## A search of crystals that contain oxygen for a given Debye temperature

Out of 10 crystals that contain oxygen, I looked for one with a Debye temperature of 822.2 K, within 20.0 K. Each candidate was calculated in turn using LDA in VASP.

Earlier calculations give the volume per atom for every candidate, as shown in the following table.

```
candidate            volume per atom (Å³)
TeSeO6 (R-3)                         10.3
BaSrZrTiO6 (F-43m)                   13.0
BaSrO2 (P-6m2)                       17.6
Ba2ZrTiO6 (Fm-3m)                    13.3
Mg3ZnO4 (Pm-3m)                       9.1
BaSrHfTiO6 (Pmm2)                    12.9
TiSiO4 (Cmmm)                         8.9
Ba3ZrHf2O9 (P4/mmm)                  14.1
NaInO (P4/mmm)                       15.7
NaTaO2 (P6_3/mmc)                    10.5
```

Among crystals that contain oxygen, previous results show that the Debye temperature is mostly lower where the volume per atom is larger, so the choice was guided by the volume per atom.

I began with BaSrO2, which gives 335.4 K.

The result falls short of the target, so NaTaO2 was chosen for its smaller volume per atom (10.5 Å³). It gives 545.3 K.

The value is below the target, so the next candidate has a smaller volume per atom. This is TiSiO4 (8.9 Å³), which gives 951.6 K.

The last two results give a linear estimate of about 9.4 Å³ for the volume per atom. Among those left, Mg3ZnO4 comes nearest at 9.1 Å³, and its result is 808.8 K.

The result is within the tolerance of the target, which means this is the crystal being looked for. The search took four runs.